Calculations with PySCF 2.15.1 at the PBEsol level are used to find the biaxial strain in the (001) plane at which LaAlO3 (cubic perovskite) has a minimum direct gap of 3.16 eV ± 0.02 eV. Calculations are available only at -2.25, -1.5, -0.75 and 0 %.

At 0 %, the first calculation yields 3.37 eV.

−1.5 % is run second. The first run used an extreme setting and gave too high a value, which leaves only settings on one side. The value for −1.5 % is 3.16 eV.

The result matches 3.16 eV within the tolerance. The search ends after two runs.